The question is at which biaxial strain in the (0001) plane the mean nearest-neighbour distance of AlGaAsN (R3m) reaches 2.0673 Å, within 0.0006 Å, and PET-OMAD-S calculations in UPET are used to find it. The choice is restricted to -0.75, 0, +0.75 and +1.5 %, since those are the only settings at which runs can be made.

The first run, at -0.75 %, gives 2.0561 Å. The value so far is too low, and since stretching a crystal usually moves its atoms apart, the next setting to try is +0.75 %, which gives 2.0642 Å. Drawing a straight line through the two most recent points puts the target near +1.32 %, so the next run is at +1.5 %, the closest setting available, and it yields 2.0673 Å. That falls within the tolerance, so no further runs are needed.